This search looks for the strain along [100] under uniaxial stress that gives PtSi4 (P4/nbm) a volume per atom of 15.19 Å³, to within 0.01 Å³. Each run is a MACE-MPA-0 calculation in MACE. Calculations are available only at -4.5, -3, -1.5 and 0 %.

The first run is made at -1.5 %. The result is 15.24 Å³.

The result so far was too high. Since stretching a crystal usually gives it more volume, the next run used -3 %. It gave 15.19 Å³.

This is within the tolerance, and the search ended.